Adjusting the biaxial strain in its plane to reach a required mean nearest-neighbour distance of FeCoO4 (single layer)

A mean nearest-neighbour distance of 1.8568 Å, within 0.0010 Å, is targeted for FeCoO4 (single layer) by varying the biaxial strain in its plane. All runs were made in the unnamed plane-wave code with LDA. Only a fixed set of settings can be used for the runs, namely 0, +1, +2 and +4 %.

At 0 %, a value of 1.8373 Å is obtained. The value so far is too low. Since stretching a crystal usually moves its atoms apart, the next run uses +2 %, which gives 1.8440 Å. The direction was correct but the step was too short. At +4 %, further along, 1.8569 Å is obtained. The result is close enough to the target of 1.8568 Å, and three runs were needed in total. An interpolation between the calculated points places exactly 1.8568 Å at roughly +3.98 %.